Which of these 9 crystals that contain aluminium reaches a bulk modulus of 171.2 GPa? A miss of up to 5.0 GPa is allowed. We compute the bulk modulus of one candidate after another, using PBEsol in VASP.

The table shows the volume per atom for every candidate, taken from earlier calculations.

| candidate | volume per atom (Å³) |
|---|---|
| AlGa2AsN2 (P3m1) | 14.287 |
| CaMgAl4O8 (F-43m) | 10.182 |
| Al5Ru (Pmmm) | 14.928 |
| NbAl2Ru3 (P-3m1) | 13.975 |
| LuScAlInO6 (R3) | 11.467 |
| Al2SbP (R-3m) | 19.332 |
| AlOs (CsCl type) | 13.431 |
| ScAlN2 (P-4m2) | 12.305 |
| Ga3AlN4 (P-43m) | 11.136 |

For crystals that contain aluminium, earlier results link volume per atom and bulk modulus. Where the volume per atom is larger, the bulk modulus is mostly lower. That steers the search.

1. The first candidate is AlGa2AsN2. Its bulk modulus comes out at 111.3 GPa.
2. The result is below the target. We move to LuScAlInO6, with a smaller volume per atom of 11.467 Å³. Its result is 175.8 GPa.

That is the crystal we wanted. It took two runs.